This entry searches for the strain along [0001] under uniaxial stress at which the mean nearest-neighbour distance of GaInP2 (P3m1) is 2.433 Å, allowing 0.001 Å. PBEsol calculations in Quantum ESPRESSO supply the values. The calculations can be set up at 0, +1.2, +2.4 and +3.6 %, and at no other settings.

At 0 % the result is 2.405 Å. So far the result is too low. It is known that stretching a crystal usually moves its atoms apart. That points to +2.4 % as the next setting, and it gives 2.423 Å. From the last two runs, a linear estimate gives +3.7 %. The closest setting available is +3.6 %, and it gives 2.433 Å. With this result inside the tolerance, the search is complete after three runs.